## Ca2ZrTiO6 (P4/mmm): adjusting pressure to obtain a required minimum direct gap

The minimum direct gap of Ca2ZrTiO6 (P4/mmm) is to be brought to 3.05 eV, within 0.01 eV, by adjusting the pressure. All runs use r2SCAN in VASP 6.6.1. The admissible settings are limited to 0, 2, 4 and 8 GPa.

The first run, at 0 GPa, gives 2.99 eV. An extreme setting was used for the first run, and the resulting value fell short of the target. The remaining settings all lie on one side of it. Of these, 4 GPa came next and gave 3.05 eV. With this result inside the tolerance, the search stops.